At which pressure does the mean nearest-neighbour distance of CdPbAs2 (P-4m2) come to 2.62 Å, within 0.01 Å? Calculations with PBE in GPAW answer this. At present, the runs are limited to 0, 2, 4 and 8 GPa.

The search opens with a run at 0 GPa, which gives 2.69 Å.

The value so far is too high. Since pressure usually brings the atoms closer together, the next run uses 4 GPa, which gives 2.62 Å.

That result is close enough to 2.62 Å, and the search stops after two runs.